## A search among crystals that contain antimony for a given maximum zone-centre phonon frequency without LO shift

It is asked which of 9 crystals that contain antimony has a maximum zone-centre phonon frequency without LO shift of 387 cm⁻¹, within 4 cm⁻¹. The maximum zone-centre phonon frequency without LO shift is calculated with PET-OMAD-S in UPET 0.3.1 for one candidate at a time. The table below lists the mean nearest-neighbour distance of the candidates, as obtained in earlier calculations.

```
candidate   structure  mean nearest-neighbour distance (Å)
AlCdSbS4          I-4                                 2.36
Ga3Sb2P5          R3m                                 2.42
Al2In3SbP4         Cm                                 2.46
Al2GaSbAs2         Cm                                 2.49
Na4Sb3Br3          Cm                                 2.85
AlIn3Sb3P        Pmm2                                 2.67
In2BSb3         I-4m2                                 2.59
AlGa7Sb8         P3m1                                 2.64
Al4SbAs2P       I-42m                                 2.43
```

The selection makes use of the observation, from earlier results for crystals that contain antimony, that a larger mean nearest-neighbour distance is mostly accompanied by a lower maximum zone-centre phonon frequency without LO shift.

The calculation is first performed for Na4Sb3Br3, yielding a maximum zone-centre phonon frequency without LO shift of 195 cm⁻¹. Since the value falls short of the target, a candidate with a smaller mean nearest-neighbour distance is chosen, namely Al2GaSbAs2 (2.49 Å). The calculation yields 346 cm⁻¹. From a straight line through the two most recent results, a mean nearest-neighbour distance of about 2.39 Å is expected to meet the target. The next candidate is Ga3Sb2P5, whose mean nearest-neighbour distance of 2.42 Å comes closest, and the result is 384 cm⁻¹. This crystal meets the target of 387 cm⁻¹ within the tolerance and is thus the one that was sought. The search required three runs.